To see where the effective hole mass of Si2GeN4 (P2_1/m) comes to 1.148 mₑ within 0.010 mₑ, I varied the strain along [010] under uniaxial stress and calculated each case with PBEsol in the unnamed code. I can't choose the setting freely. The runs can be done at -1, 0, +1 and +2 % and at no other values.

The first calculation was at -1 %. It came out at 1.174 mₑ.
The value from my first run was too high, and that run had used the last setting available in that direction. That left one side only, so I tried +1 % and got 1.085 mₑ.
The last two runs, joined by a straight line, point to about -0.4 %. I went with 0 %, the closest I could do, which gave 1.115 mₑ.
I ended without a setting that works. -1 % and 0 % are adjacent settings whose results bracket 1.148 mₑ, yet both miss the tolerance. -1 % comes closest at 1.174 mₑ, and interpolating linearly puts the target near -0.6 %.